The task is to find, among 8 crystals of space group P-4m2 that contain oxygen, a crystal with a minimum direct gap of 1.1 eV within 0.1 eV. We use LAK in VASP 6.6.1 and treat the candidates one by one. The table below lists the formation energy for every candidate, taken from earlier calculations.

```
candidate  formation energy (eV/atom)
LuNbO4                          −3.22
LaTaO4                          −3.27
ScNbO4                          −3.22
Zn3CdO4                         −1.67
ScTaO4                          −3.41
LaNbO4                          −3.10
Mg3CdO4                         −2.50
Zn2SeO                          −1.21
```

The choice of the next candidate follows a trend seen in earlier results for crystals of space group P-4m2 that contain oxygen: a higher formation energy mostly comes with a smaller minimum direct gap.

The search starts with LaTaO4. Its minimum direct gap is 3.2 eV. The value lies above the target. We therefore choose Zn2SeO, with a higher formation energy of −1.21 eV/atom, and obtain 1.1 eV. The result meets the target of 1.1 eV, so this crystal is the one sought.